The question was at which biaxial strain in the (111) plane the mean nearest-neighbour distance of MgO (rock salt) came to 2.0787 Å, within 0.0020 Å. This was answered by PBEsol calculations in VASP. Runs were possible only at -3.6, -2.4, -1.2 and 0 %.

A first calculation at 0 % gave 2.1049 Å. So far the result was too high. It is known that stretching a crystal usually moves its atoms apart. On that basis -1.2 % was chosen next. It gave 2.0911 Å.

The last two results, joined by a straight line, put the target near -2.3 %. The next run was at -2.4 %, the closest available, and gave 2.0775 Å. The result lay within the tolerance, so the search stopped there.